The Sommerfeld coefficient of In2Ru (P4/mmm) depends on the share of In replaced by Pb, and PBEsol+DMFT runs in w2dynamics 1.1.5 on the bands of Quantum ESPRESSO 7.5 are used to find where it reaches 1.9 mJ/(K²·mol of atoms), within 0.1 mJ/(K²·mol of atoms). Before these calculations, all structures had been relaxed with r2SCAN. The calculations assume a paramagnet at 600 K. The workflow accepts 0, 25, 50, 75 and 100 % as settings and no others.

Starting at 25 %, the run returns 1.4 mJ/(K²·mol of atoms). The result lies below the target. To find the direction, a second run at 75 % is needed, and it gives 2.6 mJ/(K²·mol of atoms). Drawing a straight line through the last two results puts the target near 46 %. The next run uses 50 % and gives 1.9 mJ/(K²·mol of atoms). This is within the tolerance of the target, and the search ends after three runs.

Each run mentioned so far is listed below, ordered by the time it was made.

| share replaced (%) | Sommerfeld coefficient γ (mJ/(K²·mol of atoms)) |
|---|---|
| 25 | 1.4 |
| 75 | 2.6 |
| 50 | 1.9 |